For W2MoS9 (Cmmm), the goal is a volume per atom of 25.8 Å³, with a tolerance of 0.1 Å³. The setting to vary is the pressure, and each run is a MACE-MPA-0 calculation in MACE. The available runs cover 0, 1, 2, 3 and 4 GPa and nothing in between.

We start at 0 GPa and obtain 26.9 Å³.
It is known that pressure lowers the volume per atom. With the current value too high, the search moves to 2 GPa and obtains 25.8 Å³.
This result falls inside the tolerance, and the search stops here.